# The share of In replaced by Ga at which InN (wurtzite) reaches a chosen band gap

The question is which share of In replaced by Ga gives InN (wurtzite) a band gap of 1.98 eV, to within 0.10 eV, and it is answered by LDA calculations in ABINIT. The crystal structures had been relaxed beforehand with a different method, r2SCAN. Calculations are available only at 0, 50, 75 and 100 %, so the answer has to be chosen from among these settings.

At 50 %, the first run gives a value of 0.50 eV. This is too low, and with a single run it is not clear which way to go, so a second run is made at 100 %. It gives 1.94 eV. This is within the tolerance, so the search ends here after two runs.